We look for a surface energy of 2.99 J/m², within 0.04 J/m², among 12 films that contain tungsten. Each candidate gets its own EAM calculation in LAMMPS 22 Jul 2025.

Earlier calculations give the mean nearest-neighbour distance for each candidate. The values are listed below.

```
candidate     crystal structure    film  mean nearest-neighbour distance (Å)
W3Mo(0001)                 R-3m   3.7 Å                               2.6471
TiW7(010)                  Cmmm   4.5 Å                               2.7147
TaWMo3(010)                  Cm   8.9 Å                               2.7134
TiW3(010)                  Cmmm   9.0 Å                               2.7405
W2Mo(10-10)           CdI2 type  11.6 Å                               2.6896
WMo(010)                   Cmmm   8.9 Å                               2.7097
Ta4WMo5(110)             P4/mmm   9.0 Å                               2.7328
Ag2W3(010)                 Fmmm   8.9 Å                               2.7521
TaW5(100)                  P2/m   8.2 Å                               2.6802
TiW4(0001)                 R-3m   9.2 Å                               2.6879
TiTa2W3(100)               P2/m   5.6 Å                               2.6763
ReW2(001)                  Fmmm  13.2 Å                               2.6783
```

Earlier results for films that contain tungsten show that a larger mean nearest-neighbour distance mostly goes with a lower surface energy. This guides the choice among these candidates.

1. We start with TaW5(100), which gives 3.18 J/m².
2. Above target. We move to a larger mean nearest-neighbour distance and calculate W2Mo(10-10), at 2.6896 Å. This gives 2.99 J/m².

This is within the tolerance. The search is complete.